Candidates from a set of 10 crystals that contain titanium are calculated one at a time with optB88-vdW in CP2K, until one shows a formation energy of −0.50 eV/atom within 0.03 eV/atom. Earlier calculations report the mean nearest-neighbour distance of all candidates, and the table below summarises these values.

\begin{tabular}{lr}
\hline
candidate & mean nearest-neighbour distance (Å) \\
\hline
Sr2Ti2GaIr4 (C2/m) & 2.637 \\
ZrHfTi2S8 (P2/m) & 2.498 \\
Ti8Si5Ge3 (C2/m) & 2.623 \\
TiAlIrW (F-43m) & 2.689 \\
TiPtSiGe (Pm) & 2.558 \\
Ti3TaGe2 (I4mm) & 2.640 \\
TiPtSiGe (P2\_1) & 2.556 \\
Ti4ZnPbN2 (P-6m2) & 2.308 \\
TiVCN (R3m) & 2.094 \\
TiMoSeS3 (P3m1) & 2.462 \\
\hline
\end{tabular}

For crystals that contain titanium, earlier results link a larger mean nearest-neighbour distance to a higher formation energy in most cases, which directs the search.

We start with Ti4ZnPbN2, whose formation energy comes out at −1.07 eV/atom. Being below the target, this points to a crystal with a larger mean nearest-neighbour distance, and TiPtSiGe (Pm), at 2.558 Å, yields −0.48 eV/atom. This crystal is the one sought, and the search ends.